Which of 12 crystals of space group P3m1 has a Young's modulus of 200.19 GPa, within 8.00 GPa? Candidates are calculated one at a time, using MACE-MPA-0 in MACE 0.3.16.

Each candidate has a volume per atom from earlier calculations. These are listed below.

```
candidate   volume per atom (Å³)
Al6GaBAs8                   22.5
AlGaInN3                    12.6
Hf2SnPb3O9                  14.5
ZnBeCdS3                    20.1
PdPtSi                      15.4
GaIn2Sb3                    34.0
Mg6TeS5                     24.9
TiTa2Co8Mo                  12.5
CaAlCuSb2                   26.5
Si3PbC4                     12.4
Co8RhRu                     11.7
MgZn2HgO4                   13.7
```

The choice is guided by earlier results for crystals of space group P3m1. There, a larger volume per atom usually means a lower Young's modulus.

The opening candidate, Al6GaBAs8, yields 85.41 GPa. This undershoots. The search turns to AlGaInN3, whose volume per atom is smaller at 12.6 Å³. The result is 206.42 GPa. This is the crystal sought. The search ends.